Finding the biaxial strain in the (100) plane that gives Ba2ZrTiO6 (P4/mmm) the wanted mean nearest-neighbour distance

At which biaxial strain in the (100) plane does the mean nearest-neighbour distance of Ba2ZrTiO6 (P4/mmm) reach 2.221 Å, within 0.001 Å? I answer this question with PBE calculations in VASP. I can only run the calculation at the following settings: 0, +1, +2 and +3 %.

My first run is at 0 %. The result is 2.206 Å.

My result is too low at this point. Since stretching a crystal usually moves its atoms apart, the next setting should be +1 %. It gives 2.211 Å.

A linear estimate based on the last two runs gives about +3.0 %. Since +3 % is the nearest setting available, I run it and find 2.221 Å.

The result is close enough to the target, so I end the search after three runs.